Picking a crystal from crystals that contain bismuth by its effective electron mass

Which of 14 crystals that contain bismuth had an effective electron mass of 0.14 mₑ, within 0.02 mₑ? To find out, we calculated the effective electron mass of one candidate at a time, using r2SCAN+D3(BJ) in VASP 6.6.1. The following table shows the minimum direct gap for each candidate, taken from earlier calculations.

```
candidate	structure	minimum direct gap (eV)
Cu2Bi2SeSO2	P4mm	0.86
Bi2Sb4Te3Se6	C2/m	0.63
CuBiSeCl2	Cmcm	0.87
BiClO	P4/nmm	3.42
BiAsTeSe2	R3m	0.67
Bi4Te4SeS	P2/m	0.56
AgBiSCl2	Cmcm	1.33
Bi2Te2Se	R-3m	0.52
BiBr3	P2_1/c	3.08
Bi2BrClO2	P4mm	3.09
BiSb3Te5Se	R3m	0.30
KBiO2	R-3m	2.08
AuBiF4	Cmmm	0.72
LaAl2BiO6	P4_2/mcm	3.52
```

We used a trend seen in earlier results for crystals that contain bismuth: those with a larger minimum direct gap mostly had a larger effective electron mass. This guided which candidate we picked. As the first candidate we took LaAl2BiO6. The result was 0.48 mₑ. We were above the target. Following the rule of thumb, we tried CuBiSeCl2, whose minimum direct gap of 0.87 eV is smaller. The result was 0.40 mₑ. This was too high, so next we chose a crystal with a smaller minimum direct gap: BiSb3Te5Se, whose minimum direct gap is 0.30 eV. It gave 0.13 mₑ. That was close enough, and we had found the crystal we were after.